At what strain along [001] under uniaxial stress does the uniaxial stress of ScTaPb2O6 (Pmm2) reach 0.6 GPa, to within 0.1 GPa? We answer this with MACE-MPA-0 calculations in MACE 0.3.16. Calculations are available only at -2, -1, +1 and +2 %, so the answer has to be one of these settings.

The first run, at −2 %, gives −1.9 GPa.

+1 % is the next choice: the value is too low, and more stretching needs more tensile stress. It yields 0.6 GPa.

That is close enough to 0.6 GPa, and the search stops after two runs.